The biaxial strain in the (11-20) plane at which Rb4Au7Sn2 (R-3m) reaches a given volume per atom

This part of the data set asks at which biaxial strain in the (11-20) plane the volume per atom of Rb4Au7Sn2 (R-3m) reaches 32.13 Å³, within 0.03 Å³. The answer comes from calculations with PBE in VASP. The settings covered by the runs are 0, +0.75, +1.5 and +2.25 %. No other settings can be checked with this data.

The first setting tried is 0 %, and the result is 31.75 Å³. So far the value is too low. It is known that stretching a crystal usually gives it more volume. This points to +1.5 % as the next setting, and the run there gives 32.15 Å³.

The result is within the tolerance, so the search stops here. For exactly 32.13 Å³, interpolation between the runs gives a setting of about +1.425 %.